Our task is to locate the biaxial strain in the plane normal to [001] that brings the shortest interatomic distance of PtTe2 (P-3m1) to 2.685 Å, within 0.001 Å, by means of PBE+D3(BJ) calculations in the unnamed code. Only the settings -3, -2.5, -2, -1.5, -0.5, 0, +0.5, +1.5, +2.5 and +3 % may be used for runs. Intermediate values are not accessible.

We begin at 0 %, which yields 2.707 Å.
We know from physics that stretching a crystal usually moves its atoms apart. With the present value too high, the appropriate next setting is -1.5 %, and the calculation there gives 2.693 Å.
From a linear estimate based on the last two runs, the target should be reached at about -2.36 %. The run at -2.5 %, the nearest possible setting, gives 2.685 Å.
The result therefore meets the target within the tolerance. In total, three runs were needed.